Locating the pressure at which CO2 (Pbcn) attains a given exciton binding energy

We seek the pressure at which the exciton binding energy of CO2 (Pbcn) equals 4.188 eV to within 0.030 eV. The calculations use G0W0+BSE as implemented in VASP 6.6.1. The geometries were taken from a preceding relaxation with HSE06+D3. Runs are limited to 0, 1.5, 3, 4.5 and 6 GPa, and no intermediate settings are available.

The initial calculation at 4.5 GPa yields 3.912 eV.

Because this is below the target and one run cannot show the trend, a second run at 1.5 GPa is needed. It yields 4.198 eV.

This agrees with the target of 4.188 eV within the tolerance, and the search ends after two runs.

The interpolated setting for exactly 4.188 eV is about 1.60 GPa.